Sn2AsBr (Amm2): reaching a target volume per atom by varying the strain along [100] under uniaxial stress

Target: a volume per atom of 28.03 Å³ for Sn2AsBr (Amm2), within 0.03 Å³. The strain along [100] under uniaxial stress is varied. Runs use rev-vdW-DF2 in VASP. Runs are available only at -3, -1.5, 0, +1.5 and +3 %.

The first run is at +1.5 %. It gives 27.93 Å³. The value is too low, and stretching a crystal usually gives it more volume. So +3 % comes next. It gives 28.10 Å³. No available setting hits 28.03 Å³. Between +1.5 % and +3 % the result crosses the target, but both ends fall outside the tolerance. Nearest: +3 %, 28.10 Å³. Straight-line estimate: about +2.4 %.